At which strain along [110] under uniaxial stress does the maximum zone-centre phonon frequency without LO shift of Li2SnPb (P4/mmm) reach 276.23 cm⁻¹, within 0.50 cm⁻¹? Calculations with PBE in GPAW 26.7.0 answer this. Each run must use one of the following settings: -3, -1.5, 0, +1.5 and +3 %.

The search starts at +3 % with a result of 273.36 cm⁻¹. The value from the first run, made at an end of the range, is too low. The settings left all lie on one side. The next run uses +1.5 % and yields 276.04 cm⁻¹. This is within the tolerance, so the search ends.